**Finding the biaxial strain in the (001) plane at which UWB4 (Cmmm) reaches a target density of states near the Fermi level**

To find the biaxial strain in the (001) plane that gives UWB4 (Cmmm) a density of states near the Fermi level of 0.900 states/eV per atom (within 0.005 states/eV per atom), I ran a series of PBEsol calculations in the unnamed code. The set of settings is fixed at 0, +1, +2 and +3 %, and runs outside that set are not possible.

I started at 0 %, which gives 0.806 states/eV per atom. The first run used a setting at one end of the range, and its value came out too low. That leaves only the settings on one side, so the next run uses +2 %. It gives 0.861 states/eV per atom. The linear estimate from the last two runs is about +3.4 %. The nearest setting I can use is +3 %, and it gives 0.899 states/eV per atom. That is within tolerance of the target, so the search stops here.

For reference, the table below lists every run from above in the order they were run.

```
strain (%)  DOS within 0.4 eV of the Fermi level (states/eV per atom)
0                                                               0.806
2                                                               0.861
3                                                               0.899
```